### Setting the strain along [1-100] under uniaxial stress to hit a target mean nearest-neighbour distance for Mn2Cd2Te3Se (P3m1)

The question was which strain along [1-100] under uniaxial stress brings the mean nearest-neighbour distance of Mn2Cd2Te3Se (P3m1) to 2.883 Å, give or take 0.001 Å. I answered it with PBE runs in VASP. The calculations can only be done at 0, +0.5, +1 and +1.5 %, so those are the values to pick from.

At +0.5 %, the result was 2.889 Å. That is too high. One run doesn't tell which way to go, so I ran a second one at 0 %. It gave 2.892 Å. From the last two runs, a linear estimate gives roughly +1.50 %. So I ran +1.5 %, the nearest setting. That gave 2.884 Å. This lies within the tolerance of the target. The search took three runs.